We seek the pressure that brings the band gap of Al7GaN8 (Cm) to 4.00 eV. The tolerance is 0.01 eV. Calculations use PBEsol in CP2K 2026.2. Calculations are available only at 0, 2.5, 5 and 7.5 GPa.

The first run, at 0 GPa, gives 3.90 eV. The search began at an end of the available settings. That result falls short of the target. The next candidate is 5 GPa, on the only side left. It yields 4.10 eV.

The last two runs suggest, by a straight line, about 2.5 GPa. The closest setting we can use is 2.5 GPa. It yields 4.00 eV. The result lies within the tolerance. The search ends after three runs.